### The pressure at which SnO2 (rutile) reaches a target volume per atom

The question here is which pressure sets the volume per atom of SnO2 (rutile) to 12.09 Å³, within 0.02 Å³, and we answer it with PBEsol calculations in the unnamed plane-wave code. The available settings are -2, -1, 0, 0.3, 0.7, 1.5, 5, 7.5 and 10 GPa, and no others.

The search begins at −1 GPa, where the result is 12.24 Å³. The current result is too high. It is known that pressure lowers the volume per atom. The search accordingly steps to 0.7 GPa, where the value becomes 12.13 Å³. Drawing a straight line through the last two results, we expect the target at about 1.32 GPa. The nearest setting, 1.5 GPa, yields 12.08 Å³. With this value inside the tolerance, no further run is needed.